The pressure is varied until the density of LiZnN (half-Heusler) equals 5.323 g/cm³ to within 0.030 g/cm³. Each run is a calculation with PET-MAD-S 1.6 in UPET. Calculations are available only at the following settings: 0, 5, 10 and 15 GPa.

At 0 GPa, the starting point, the calculation returns 4.960 g/cm³. At this stage the result is too low. It is known that pressure raises the density. The search therefore moves to 5 GPa, where the calculated value is 5.152 g/cm³. The straight line through the two latest results crosses the target at about 9.5 GPa. Accordingly, the next run is made at 10 GPa, the closest available setting. It gives 5.327 g/cm³. The deviation from 5.323 g/cm³ is within the tolerance. The search is therefore complete after three runs.